For TiSi2 (Fddd), I searched for the pressure that gives a volume per atom of 13.2 Å³ within 0.1 Å³, using r2SCAN in the unnamed code. The setting can only take the values -2, -1, 0, 0.9, 2.1, 4.5, 9, 15 and 22.5 GPa.

The initial calculation at 4.5 GPa gives 13.6 Å³.

The value so far is too high. Since pressure lowers the volume per atom, the next setting to try is 22.5 GPa, which gives 12.4 Å³.

From a linear estimate the target lies at about 10.50 GPa, so next is 9 GPa, the closest available. It gives 13.2 Å³.

The target was 13.2 Å³, and this result is within the tolerance, which ends the search.